**Finding a wanted formation energy among crystals that contain indium**

The search covers 12 crystals that contain indium, with the goal of a formation energy of −0.2763 eV/atom to within 0.0500 eV/atom. Candidates are calculated one by one with PBEsol as implemented in the unnamed plane-wave code. For each candidate, the volume per atom has already been calculated. These values are given in the table that follows.

```
candidate     structure  volume per atom (Å³)
In3Te2S          I4/mmm                  27.0
AlIn4Sb2N3           Cm                  19.6
AlGa2In3As6          P1                  25.3
Ti2InN         P6_3/mmc                  14.0
In3Ni2Cu           Cmmm                  17.1
Al2In2PN3            Cm                  15.0
ScIn4SbAs5N        P3m1                  26.8
AlGa2InSb4           Pm                  30.2
Al2InAsP2          P3m1                  22.8
Al5In2SbAsP5         Cm                  23.2
Ga3InSb2AsP          Cm                  26.2
In2CdO4          spinel                  13.9
```

Among crystals that contain indium, a larger volume per atom has mostly gone with a higher formation energy in earlier results, and the search makes use of this.

The search begins with AlGa2InSb4, and the calculation gives −0.0860 eV/atom. Since the result is above the target, a crystal with a smaller volume per atom is chosen next. This is In3Te2S, whose volume per atom is 27.0 Å³, and its result is −0.3126 eV/atom. Since this result is within the tolerance of the target value, the search among the candidates is complete.